The question was at which pressure the density of InCu7O4 (R-3m) would reach 6.11 g/cm³, within 0.04 g/cm³, and we answered it with PBE calculations in VASP. Only the settings 0, 2, 4 and 8 GPa are admissible for the calculations.

Our first try was at 8 GPa, which came out at 6.77 g/cm³. At this point the value was too high. We knew that pressure raises the density, so we moved to 2 GPa, which gave 6.11 g/cm³. That landed within the tolerance, which ended the search.